### Looking among crystals of two elements for one with the wanted refractive index

We want to find, among 13 crystals of two elements, one with a refractive index of 3.0, give or take 0.1. I calculate the refractive index with PBE+D3(BJ) in the unnamed plane-wave code for one candidate after the other.

We already have the band gap of each candidate from earlier calculations. I have listed them here:

| candidate | structure | band gap (eV) |
|---|---|---|
| WS2 | P6_3/mmc | 0.88 |
| SnF4 | I4/mmm | 3.22 |
| SbI3 | R-3 | 2.01 |
| AlS | P6_3mc | 1.40 |
| SiSe2 | Ibam | 1.48 |
| NbCl5 | P2_1/c | 2.11 |
| GeF4 | I4/mmm | 3.85 |
| CdCl2 | R-3m | 3.46 |
| SnCl4 | C2/c | 2.20 |
| CdCl2 | CdI2 type | 3.55 |
| CaCl2 | R-3m | 5.18 |
| V2O5 | Pmmn | 1.85 |
| ZrCl4 | C2/c | 3.47 |

What helps here is that, for crystals of two elements, earlier results show a larger band gap mostly going with a lower refractive index. I picked candidates on that basis.

I started with ZrCl4, which gave 1.8. The value is too low, so the next choice was WS2, whose band gap is smaller at 0.88 eV. It came out at 3.4. A straight line through the last two results puts the target at a band gap of about 1.53 eV. Of the candidates left, SiSe2 comes nearest, at 1.48 eV, and it gave 2.4. Drawing a straight line through the last two results, the target should lie near a band gap of 1.12 eV. The closest remaining candidate is AlS (1.40 eV), which gave 2.4. The short version is that the search found nothing. Its guiding rule and the values we have so far point to a band gap between 0.88 eV and 1.40 eV for the crystal we are after. Among the candidates still untried, none has a value in that interval. Of everything we computed, WS2 was nearest, at 3.4.